Exercise: at which strain along [1-100] under uniaxial stress does the Fermi velocity of AlCu (WC type) reach 8.471 ×10⁵ m/s, within 0.020 ×10⁵ m/s? We answer this with calculations using PBEsol in FLEUR. The structures used here come from an earlier relaxation with PBE. Only the following settings can be computed: -1, 0, +1 and +2 %.

At 0 %, the first calculation gives 8.220 ×10⁵ m/s.

The value falls short of the target. A second point is needed to see the trend. At +2 % we get 8.469 ×10⁵ m/s. The target of 8.471 ×10⁵ m/s is reached within the tolerance. The search ends after two runs.